**Ga2AsP (P-4m2): setting the mean nearest-neighbour distance by biaxial strain in the (001) plane**

The aim is to find the biaxial strain in the (001) plane at which the mean nearest-neighbour distance of Ga2AsP (P-4m2) reaches 2.468 Å, to within 0.001 Å. Calculations with GFN1-xTB in tblite 0.8.0 are used for this. No settings other than 0, +1, +2 and +3 % are available for calculation.

First run: 2.476 Å at +2 %. Because stretching a crystal usually moves its atoms apart, a value that is too high points towards 0 %. That setting yields 2.459 Å.

Drawing a straight line through the last two results gives about +1.1 %, so the next run is at +1 %, the nearest setting. It gives 2.468 Å. This is within the tolerance, so the search ends.